**Finding the thickness of a film with (100) faces that gives Rb2S3 (Cmc2_1) the right band gap**

At what thickness of a film with (100) faces does Rb2S3 (Cmc2_1) arrive at a band gap of 1.63 eV, give or take 0.02 eV? The search below answers this with PBEsol calculations in Quantum ESPRESSO. Runs are available at 3.7, 7.4, 11 and 14.7 Å and at no other settings.

To begin with, a run at 14.7 Å gives 1.32 eV. Since the opening run was already at an extreme setting and fell short, the search could only move in one direction from there. It turned next to 11 Å, which yields 1.38 eV. The direction was right and the distance too short. Going on to 7.4 Å gives 1.64 eV. This is within the tolerance of the target value, so no further runs are needed.

Gathered in one place, the runs look like this, listed from first to last.

```
thickness (Å)  band gap (eV)
14.7                    1.32
11                      1.38
7.4                     1.64
```